The question is which of 14 crystals that contain hydrogen has a density of 1.123 g/cm³, within 0.200 g/cm³. We calculate the density one candidate at a time, with PBE in the unnamed plane-wave code.

The following table shows the mean atomic mass, which is known for every candidate.

```
candidate,structure,mean atomic mass (u)
Sn4H,P-43m,95.2
BaH4,P-6m2,28.3
InH3,Cu3Au type,29.5
Hg3H2,P-1,120.8
ZrH4,P-6m2,19.1
LiH3,P6_3/mmc,2.5
CaGeH4,P4/nbm,19.5
AsHF,Pmmm,31.6
NaH,Cmcm,12.0
NaH2,Cmcm,8.3
BaH4,R-3m,28.3
CsH6,P6/mmm,19.9
TlH5,P6mm,34.9
AlSnH4,P4/mmm,25.0
```

In earlier results for crystals that contain hydrogen, the mean atomic mass and the density mostly rise together: a higher mean atomic mass tends to come with a higher density. This informs which candidate we take. First we calculate TlH5 and obtain 6.255 g/cm³. Too high. The next candidate, LiH3, has a lower mean atomic mass of 2.5 u and gives 0.448 g/cm³. Treating the last two results as lying on a straight line, we expect the target near a mean atomic mass of 6.3 u. We take NaH2, whose mean atomic mass of 8.3 u is closest, and get 0.749 g/cm³. That is too low, so we turn to a crystal with a higher mean atomic mass: NaH, whose mean atomic mass is 12.0 u. It gives 1.257 g/cm³. The search is complete after four runs, since this crystal meets the requirement.